### Among crystals that contain scandium, one crystal with the wanted band gap

Among 12 crystals that contain scandium, the search is for a crystal with a band gap of 0.82 eV, allowing 0.10 eV. Each candidate's band gap is computed in turn with LDA in SIESTA.

Each candidate's volume per atom is known from earlier work of this kind and is shown in the following table.

| candidate | structure | volume per atom (Å³) |
|---|---|---|
| ScAg4 | I4/m | 16.591 |
| YScAl2O6 | R3 | 10.260 |
| ScIn3N4 | P3m1 | 14.957 |
| Sc4GeTe7 | P-3m1 | 27.592 |
| ScAlN2 | P-4m2 | 12.002 |
| ScAu2 | cubic Laves | 18.489 |
| ScTaCd2As2 | F222 | 18.058 |
| Sc2GaN3 | Immm | 10.445 |
| ScAlAg2 | Heusler | 16.706 |
| ScNbSiGeO8 | I-4m2 | 10.577 |
| ScBiO3 | R3m | 13.814 |
| Sc2GaInN4 | P2/m | 10.920 |

In crystals that contain scandium, as earlier calculations show, a larger volume per atom mostly coincides with a smaller band gap. The search takes this tendency as its guide. For ScBiO3, the first crystal examined, the result is 2.42 eV. The result exceeds the target, and the search turns to a larger volume per atom. The choice is ScTaCd2As2, at 18.058 Å³, which yields 0.00 eV. Linear estimation gives a volume per atom of about 16.620 Å³ for the target. Among the candidates left, ScAg4 lies nearest at 16.591 Å³, and its result is 0.00 eV. Since the value is too low, the next candidate should have a smaller volume per atom. ScIn3N4, with 14.957 Å³, gives 0.75 eV. This crystal fulfils the requirement, and no further candidates need to be examined.